### Dependence of the density of ZnSiBiP (R3m) on pressure

At which pressure does the density of ZnSiBiP (R3m) come to 5.620 g/cm³, within 0.010 g/cm³? This is determined from PBE calculations carried out in VASP. Runs can be performed at 0, 0.5, 1, 1.5 and 2 GPa and at no other settings.

Starting at 1.5 GPa, the calculation returns 5.668 g/cm³.

The current value is too high. It is known that pressure raises the density. The search therefore moves to 0.5 GPa, which yields 5.558 g/cm³.

Linear estimation from the last two results places the target near 1.06 GPa. The closest setting available is 1 GPa, where the value is 5.614 g/cm³.

With this result inside the tolerance, the search ends.